### Density of Mo4Se7S (Cm) as a function of strain along [010] under uniaxial stress

The strain along [010] under uniaxial stress at which the density of Mo4Se7S (Cm) comes to 6.954 g/cm³, within 0.007 g/cm³, is sought. Calculations were performed with PBE+D3(BJ) in VASP. No settings other than -1.6, -0.8, 0, +0.8 and +1.6 % were considered in the calculations.

The search is started at 0 %, where 6.897 g/cm³ is obtained.

The next run used −0.8 %, which gave 6.933 g/cm³. This setting was chosen on the side indicated by physics, since stretching a crystal usually lowers its density and the preceding value was too low.

By a linear estimate from the last two runs, the target lies at about −1.27 %. The run is made at the nearest available setting, −1.6 %, and gives 6.969 g/cm³.

Although 6.954 g/cm³ is bracketed by the results for −1.6 % and −0.8 %, which are neighbouring settings, neither result is close enough to it. No finer setting is available. The best result is 6.969 g/cm³, for −1.6 %, and linear interpolation puts the target at about −1.27 %.

A complete record of the runs, arranged in the order in which they were made, is given in the table below.

```
strain (%)  density (g/cm³)
0                     6.897
−0.8                  6.933
−1.6                  6.969
```